### Formation energy screening across crystals of 5 elements

Calculations with r2SCAN in the unnamed plane-wave code, done one candidate at a time, were used to find which of 10 crystals of 5 elements has a formation energy of −2.9041 eV/atom, within 0.1000 eV/atom. Earlier calculations give the following volumes per atom for the candidates:

```
candidate,structure,volume per atom (Å³)
BaCaInRuO6,F-43m,13.3
Zn4Cd2TeSe2S3,Cm,23.9
Sr2Li2SeSF2,P4mm,18.3
In2Ag2IBr2Cl,P4mm,35.3
TiV4RuW2O20,Pm,15.3
Cd2SiGeAs2P2,C2,23.2
Cd3Ni2AgPtSn3,Pm,19.2
GaAg2BTe3Se,P1,26.0
KLiTaNbO6,R3,12.4
YNbSiGeO8,I-4m2,11.5
```

Earlier results for crystals of 5 elements show that those with a larger volume per atom mostly have a higher formation energy. That guides the choice here.

Zn4Cd2TeSe2S3 first: −0.7742 eV/atom.

Too high. Moving to a smaller volume per atom, I ran YNbSiGeO8 (volume per atom 11.5 Å³) and got −2.8472 eV/atom.

That is close enough to −2.9041 eV/atom to be within the tolerance, so this crystal is the one sought.